For Al2GaAs2P (P3m1), the volume per atom should be 21.70 Å³, within 0.02 Å³. Which strain along [0001] under uniaxial stress gives this? PBEsol+D3 calculations in GPAW are used to find out. We can run the calculation at -1.5, -0.75, 0, +0.75 and +1.5 % only.

Start at 0 %. The result is 21.80 Å³.

The current value is too high. Physics tells us that stretching a crystal usually gives it more volume. This points to -1.5 %, which gives 21.62 Å³.

Draw a straight line through the last two results. It meets the target near -0.83 %. So the next run is at -0.75 %, which gives 21.71 Å³.

This meets the target 21.70 Å³. No further runs are needed.

All runs described above are listed here in order.

```
strain (%)  volume per atom (Å³)
0                          21.80
-1.5                       21.62
-0.75                      21.71
```